To identify which of 12 crystals that contain iron reaches a Fermi velocity of 3.358 ×10⁵ m/s, within 0.090 ×10⁵ m/s, the candidates are calculated in turn with WC in GPAW.

The mean nearest-neighbour distance of each candidate is known from earlier calculations and is listed below.

| candidate | structure | mean nearest-neighbour distance (Å) |
|---|---|---|
| FeNi | CsCl type | 2.442 |
| AlFe2Si | Heusler | 2.414 |
| FeCo | CsCl type | 2.435 |
| Fe3Ni | Cu3Au type | 2.473 |
| CrAlFe2 | Heusler | 2.434 |
| FeRh | CsCl type | 2.580 |
| AlFe2Mo | Heusler | 2.513 |
| FeNiPdPt | Pmmm | 2.630 |
| CrFe3 | P4/mmm | 2.429 |
| MnFe2Si | Heusler | 2.402 |
| FeNiPt2 | P4/mmm | 2.638 |
| FeNiAu2 | P4/mmm | 2.678 |

Among crystals that contain iron, a higher Fermi velocity is mostly seen where the mean nearest-neighbour distance is larger, according to earlier results. This guides the selection. The first candidate is FeRh, for which a Fermi velocity of 3.028 ×10⁵ m/s is obtained. The value lies below the target. The next candidate, FeNiPdPt, has a larger mean nearest-neighbour distance (2.630 Å) and yields 3.208 ×10⁵ m/s. With a straight line through the last two results, the target is placed at a mean nearest-neighbour distance of about 2.672 Å. Of the candidates left, FeNiAu2 is nearest, at 2.678 Å, and the result is 3.913 ×10⁵ m/s. Linear estimation from the last two results gives a mean nearest-neighbour distance of about 2.640 Å. The nearest remaining candidate, FeNiPt2 (2.638 Å), is calculated and gives 3.314 ×10⁵ m/s. With this result, the search is concluded. This crystal meets the target.